Finding the share of Te replaced by Se that gives Bi2Sb4Te9 (single layer) a chosen formation energy

For Bi2Sb4Te9 (single layer), we look for the share of Te replaced by Se at which the formation energy equals -0.28 eV/atom within 0.01 eV/atom. Each run uses PBEsol in the unnamed plane-wave code. We can run the calculation only at 0, 33.3, 44.4, 88.9 and 100 %.

A first calculation at 33.3 % returns -0.16 eV/atom. Too high a value and only one run leave the direction open. A second calculation at 0 % returns -0.12 eV/atom. Since the last change leads the wrong way, the next run goes to 44.4 % on the other side. It yields -0.18 eV/atom.

The last step goes the right way but not far enough, so we move on to 88.9 %. It gives -0.25 eV/atom. The previous step moves toward the target but stops short of it. A run further on, at 100 %, returns -0.28 eV/atom. With this value inside the tolerance, the search stops. It takes five runs in all.